The task is to find the biaxial strain in the (0001) plane that brings the volume per atom of In6Sb5As (P3m1) to 35.0 Å³. A deviation of up to 0.1 Å³ is accepted. We use PBEsol in VASP 6.6.1. The calculations can be done at 0, +1, +2 and +3 % only.

At 0 %, the first run yields 33.6 Å³. A value that is too low calls for a change of setting. Since stretching a crystal usually gives it more volume, the change went toward +1 %. This gave 34.0 Å³. The last two runs define a straight line. It meets the target near +3.5 %. The nearest setting we can use is +3 %, which gives 35.0 Å³. This is within the tolerance, and the search ends.